# Strain along [100] under uniaxial stress and the uniaxial stress of ZrHf2TiN4 (C2/m)

The aim of this series of runs is to find the strain along [100] under uniaxial stress at which the uniaxial stress of ZrHf2TiN4 (C2/m) reaches -3.6 GPa, within 0.7 GPa. Each run is an r2SCAN calculation in VASP. Runs can be carried out at -2, -1, +1 and +2 % and at no other settings.

The first run, at -2 %, gives -7.4 GPa.

The value so far was too low, and since more stretching needs more tensile stress, the search moved to -1 %, which gave -3.7 GPa. That result lies close enough to the target of -3.6 GPa, and no further runs were needed.